### Selecting from crystals that contain palladium by volume per atom

Sought here is a crystal among 12 crystals that contain palladium with a volume per atom of 14.85 Å³, within 0.20 Å³. Values come from PBE in GPAW, one candidate at a time.

Already known for every candidate is its mean atomic mass, given here.

```json
[
  {"candidate": "InAgPdRe (F-43m)", "mean atomic mass (u)": 128.83},
  {"candidate": "CoPdO2 (R-3m)", "mean atomic mass (u)": 49.34},
  {"candidate": "Ni2Pd2Te2SeS (P3m1)", "mean atomic mass (u)": 87.06},
  {"candidate": "PdS2 (Pa-3)", "mean atomic mass (u)": 56.85},
  {"candidate": "Co2PdPt (Cmmm)", "mean atomic mass (u)": 104.84},
  {"candidate": "HfPdGe2 (P4/mmm)", "mean atomic mass (u)": 107.54},
  {"candidate": "PdPt5SiGe2 (Pm)", "mean atomic mass (u)": 139.46},
  {"candidate": "Fe2PdPt (I4/mmm)", "mean atomic mass (u)": 103.30},
  {"candidate": "ZnNiCuPd (F-43m)", "mean atomic mass (u)": 73.51},
  {"candidate": "MnPd6O8 (Fm-3m)", "mean atomic mass (u)": 54.76},
  {"candidate": "CoPd3Si4 (P4mm)", "mean atomic mass (u)": 61.32},
  {"candidate": "NiCuPdSn (F-43m)", "mean atomic mass (u)": 86.84}
]
```

Earlier results for crystals that contain palladium show that those with a higher mean atomic mass mostly have a larger volume per atom. This guides the choice.

First up: Ni2Pd2Te2SeS, with a volume per atom of 18.26 Å³.

That is too high, so a crystal with a lower mean atomic mass is next: CoPdO2, whose mean atomic mass is 49.34 u. It gives 10.62 Å³.

Linear estimate: a mean atomic mass near 70.22 u. The closest remaining candidate is ZnNiCuPd at 73.51 u, which yields 12.95 Å³.

Drawing a straight line through the last two points suggests a mean atomic mass of roughly 93.22 u, so NiCuPdSn (86.84 u) is next. It gives 14.83 Å³.

Target reached: NiCuPdSn gives 14.83 Å³, close enough to 14.85 Å³, after four runs in all.